# Finding the biaxial strain in the (100) plane at which MnFe2Co (Cmmm) reaches a target mean nearest-neighbour distance

For MnFe2Co (Cmmm), the biaxial strain in the (100) plane is sought at which the mean nearest-neighbour distance comes to 2.422 Å, with a tolerance of 0.002 Å. Each run is a PBEsol calculation in Quantum ESPRESSO 7.5. Calculations are available only at 0, +1.5, +3 and +4.5 %.

The initial run is made at 0 % and gives 2.410 Å. So far the value is too low. It is known that stretching a crystal usually moves its atoms apart. The next run accordingly used +1.5 % and obtained 2.422 Å. This lies within the tolerance, and the search ends after two runs.